## Finding the biaxial strain in the (001) plane that gives Ba3Al2Sn2 (Immm) a desired volume per atom

Calculations with PET-OMat-S in UPET are used to determine the biaxial strain in the (001) plane at which Ba3Al2Sn2 (Immm) reaches a volume per atom of 37.128 Å³, allowing a deviation of 0.060 Å³. Calculations are available only at 0, +0.8, +1.6 and +2.4 %, so the answer can be given only in terms of these settings.

The first setting tried is 0 %, which gives 36.368 Å³. The present value is too low. Given that stretching a crystal usually gives it more volume, the appropriate step is towards +1.6 %, and the run at that setting returned 37.161 Å³. This falls within the tolerance around the target of 37.128 Å³, so the search closes after two runs.